This section determines the thickness of a film with (110) faces at which the ionisation energy of Sr2SnO4 (Cmce) reaches 5.005 eV, within 0.040 eV. The answer is obtained from PBEsol calculations in VASP. The available runs are restricted to the settings 5.2, 7.8, 10.4 and 13 Å.

At 5.2 Å, the first run yields 4.508 eV. Because the initial run was made at the extreme setting and its value was too low, the search could continue in one direction only. At 7.8 Å the value is 5.025 eV. This lies within the tolerance, and the search is complete after two runs.